Selecting from crystals of space group Pm-3m by bulk modulus

Problem: which of the 11 crystals of space group Pm-3m has a bulk modulus of 83 GPa, to within 3 GPa? The bulk modulus is calculated with PET-OMAD-S in UPET, one candidate at a time. For reference, earlier calculations provide the mean nearest-neighbour distance of every candidate:

| candidate | mean nearest-neighbour distance (Å) |
|---|---|
| K4HBr3 | 3.221 |
| Cs3LiF4 | 2.878 |
| K4H3Br | 3.040 |
| CaPb3Se4 | 3.029 |
| Li8TeS3 | 2.513 |
| CaPb3S4 | 2.925 |
| Na4H3F | 2.373 |
| Lu3PbC | 2.564 |
| CaPb3Te4 | 3.208 |
| Sc3InO | 2.377 |
| SrCa3F8 | 2.372 |

We are guided by earlier results for crystals of space group Pm-3m: where the mean nearest-neighbour distance is larger, the bulk modulus is mostly lower. We begin with Li8TeS3, which gives 35 GPa. The value is too low. Moving to a smaller mean nearest-neighbour distance, SrCa3F8 (2.372 Å) gives 83 GPa. That is close enough to the target, so this crystal is the answer.